**A search over pressure for a target lattice parameter c of CoCu2Ag (P4/mmm)**

At which pressure does CoCu2Ag (P4/mmm) have a lattice parameter c of 7.2634 Å, within 0.0090 Å? We answer this question with PET-OMat-S calculations in UPET 0.3.1. The calculations are possible at 0, 2.5, 5 and 7.5 GPa and at no other setting.

We begin with a run at 0 GPa, which gives 7.3876 Å. The current value is too high, and pressure usually shortens the lattice parameters. The next setting is therefore 2.5 GPa. It returns 7.3239 Å. From a linear estimate based on the last two runs, we expect the target near 4.9 GPa. We run at 5 GPa, the closest available setting, and obtain 7.2675 Å. The result falls within the tolerance, so no further run is needed.